## Biaxial strain in the (0001) plane needed for a target mean nearest-neighbour distance in WMoSe2S2 (P3m1)

The question is which biaxial strain in the (0001) plane brings the mean nearest-neighbour distance of WMoSe2S2 (P3m1) to 2.445 Å, within 0.001 Å. It is answered with PBE+D3(BJ) in VASP 6.6.1. Values are available at -3.6, -2.4, -1.2 and 0 %. Other settings have no entries.

At 0 %, the first run gives 2.459 Å.

The last value was too high. It is known that stretching a crystal usually moves its atoms apart. The next run therefore uses -2.4 %, and the result is 2.444 Å.

The result is within the tolerance, so no further run is needed.

By interpolation between the runs, the value 2.445 Å lies at about -2.24 %.